Using VASP 6.6.1 at the EV93 level, we looked for a crystal among 17 crystals that contain gallium whose band gap is 3.245 eV, within 0.100 eV, one calculation at a time. Before the calculations, the structures were relaxed using r2SCAN. The table lists the known mean atomic mass of every candidate.

```
candidate       structure  mean atomic mass (u)
MgGa2O4               R3m                 32.54
Mg2AlGa3O8             Cm                 29.48
Ga2O3                R-3c                 37.49
Zn2GaIn3O8           R-3m                 48.07
MgGa2Se4            I-42m                 68.52
AlGaAu2S4             I-4                 77.36
Ga2O3                C2/m                 37.49
GaN             rock salt                 41.87
Ga2CuAgO4           P-6m2                 46.86
GaN              wurtzite                 41.87
MgAlGaO4               Cm                 26.43
GaAl3N4              R-3m                 25.84
GaN           zinc blende                 41.87
Ga2O3            P6_3/mmc                 37.49
AlGaCu2S4             I-4                 44.00
Ga2CuAgTe3Se           Pc                 96.58
Mg2Al3GaO8             Cm                 23.38
```

Going by earlier results for crystals that contain gallium, candidates with a higher mean atomic mass should mostly have a smaller band gap, so the choice is made on that basis.

1. First up is Ga2CuAgO4: its band gap comes out at 0.471 eV.
2. Below the target, hence a lower mean atomic mass: Mg2Al3GaO8, with 23.38 u, gives 4.509 eV.
3. From the last two runs, a linear estimate points to a mean atomic mass of about 30.73 u. Mg2AlGa3O8, with 29.48 u, is closest among the rest and yields 3.318 eV.

This meets the target of 3.245 eV, so it is the crystal in question.